**Matching a target maximum zone-centre phonon frequency without LO shift within a set of crystals of space group P-4m2 that contain oxygen**

Which of 11 crystals of space group P-4m2 that contain oxygen has a maximum zone-centre phonon frequency without LO shift of 524 cm⁻¹, within 10 cm⁻¹? To find out, we calculate the maximum zone-centre phonon frequency without LO shift for one candidate after another with PBEsol in VASP. Below is the volume per atom of every candidate as obtained in earlier calculations.

<table>
<tr><th>candidate</th><th>volume per atom (Å³)</th></tr>
<tr><td>ZrHfSi2O8</td><td>11.31</td></tr>
<tr><td>CdCoO2</td><td>13.43</td></tr>
<tr><td>GeSnO4</td><td>10.64</td></tr>
<tr><td>Zr3HfO8</td><td>11.02</td></tr>
<tr><td>ZrHf3O8</td><td>10.87</td></tr>
<tr><td>CaZnO2</td><td>12.98</td></tr>
<tr><td>MgCd3O4</td><td>15.09</td></tr>
<tr><td>SnSiO4</td><td>10.57</td></tr>
<tr><td>ZrHfSn2O8</td><td>13.99</td></tr>
<tr><td>CaCdO2</td><td>16.65</td></tr>
<tr><td>Al2CO</td><td>11.13</td></tr>
</table>

For crystals of space group P-4m2 that contain oxygen, earlier results suggest that the volume per atom and the maximum zone-centre phonon frequency without LO shift mostly move in opposite directions, so those with a larger volume per atom tend to have a lower maximum zone-centre phonon frequency without LO shift. This guides the choice.

Starting with ZrHfSi2O8, the maximum zone-centre phonon frequency without LO shift is 867 cm⁻¹. That is too high, so a crystal with a larger volume per atom is next: CaCdO2, whose volume per atom is 16.65 Å³. It gives 429 cm⁻¹. The linear estimate from the last two results is a volume per atom of about 15.49 Å³, so we take MgCd3O4, whose volume per atom of 15.09 Å³ is nearest among those left. It gives 522 cm⁻¹. This is the crystal we were looking for, so the search ends here, after three runs.